The target is a Debye temperature of 503.23 K, within 7.00 K. The candidates are 11 crystals that contain selenium. They are calculated one after the other with PET-OMat-S in UPET. The following table gives the mean atomic mass, known in advance, for all candidates:

```json
[
  {"candidate": "Mg4Te2SeS", "structure": "P3m1", "mean atomic mass (u)": 57.9},
  {"candidate": "Ga2FeSe4", "structure": "I-42m", "mean atomic mass (u)": 73.0},
  {"candidate": "HgSn2Se3", "structure": "P-3m1", "mean atomic mass (u)": 112.5},
  {"candidate": "Be6Te5Se", "structure": "Cm", "mean atomic mass (u)": 64.3},
  {"candidate": "NiPdTeSe", "structure": "P3m1", "mean atomic mass (u)": 92.9},
  {"candidate": "CuAg3P4Se4", "structure": "Pm", "mean atomic mass (u)": 68.9},
  {"candidate": "BeCu2GeTe3Se", "structure": "P1", "mean atomic mass (u)": 83.8},
  {"candidate": "V2SeS", "structure": "P-6m2", "mean atomic mass (u)": 53.2},
  {"candidate": "AlGeAsSe", "structure": "P4/mmm", "mean atomic mass (u)": 63.4},
  {"candidate": "MgCdTeSe", "structure": "I2_12_12_1", "mean atomic mass (u)": 85.8},
  {"candidate": "Sc2Se3", "structure": "Immm", "mean atomic mass (u)": 65.4}
]
```

The choice is guided by earlier results. For crystals that contain selenium, a higher mean atomic mass mostly means a lower Debye temperature.

MgCdTeSe is calculated first and gives 187.42 K. Since the result is too low, the next choice is V2SeS, with a lower mean atomic mass of 53.2 u. The calculation gives 504.21 K. The result matches the target within the tolerance. The search ends with this crystal after two runs.